The question here is at which biaxial strain in the (0001) plane the volume per atom of GaBPN (P3m1) reaches 12.4 Å³, within 0.1 Å³. I answer it with calculations using PBEsol in Quantum ESPRESSO. The calculations can be set up at -3, -1.5, 0, +1.5 and +3 %, and at no other settings.

At 0 % the result is 11.7 Å³. So far the result is too low. It is known that stretching a crystal usually gives it more volume. That points to +1.5 % as the next setting, and it gives 12.0 Å³.

The straight line through the two latest points crosses the target at roughly +3.5 %. At +3 %, the nearest setting, the value is 12.3 Å³. With this result inside the tolerance, the search is complete after three runs.

For reference, here are all of these runs in the order they were carried out.

```
strain (%)  volume per atom (Å³)
0                           11.7
1.5                         12.0
3                           12.3
```